**A target electron affinity among single layers**

Among 10 single layers, we look for one with an electron affinity of 5.541 eV ± 0.070 eV. Candidates are calculated one by one with vdW-DF-cx in VASP 6.6.1. The geometries come from a prior relaxation with PBE+D3(BJ). Earlier calculations give the band gap of each candidate:

| candidate | band gap (eV) |
|---|---|
| SnO | 2.97 |
| ZrHf2Se6 | 0.43 |
| GaS | 2.55 |
| WMoSe4 | 1.52 |
| AuBr | 1.85 |
| MoTe4Br | 1.02 |
| WSe2 | 1.64 |
| SnSe2 | 0.72 |
| Bi2Te3 | 1.04 |
| GeSn2Se6 | 0.34 |

For single layers, a larger band gap has mostly gone with a smaller electron affinity in earlier results, and the choice follows this. The search starts with WSe2, which gives 3.581 eV. To raise the result, the next crystal has a smaller band gap: GeSn2Se6, 0.34 eV, giving 5.533 eV. This matches the target of 5.541 eV, so this crystal is the one sought. The search ends after two runs.